Strain along [0001] under uniaxial stress and the volume per atom of NiPt (WC type)

This section determines the strain along [0001] under uniaxial stress at which the volume per atom of NiPt (WC type) reaches 13.167 Å³, within 0.010 Å³. The question is answered by calculations with PBEsol in Quantum ESPRESSO 7.5. Results can be obtained at 0, +1.2, +2.4 and +3.6 %, and at no other settings.

The starting point is 0 %, which gives 13.032 Å³.

The result so far is too low. The relation that stretching a crystal usually gives it more volume determines the side on which the search continues, and the calculation at +2.4 % yields 13.165 Å³. The result is therefore close enough to the target of 13.167 Å³, and the search ends after two runs.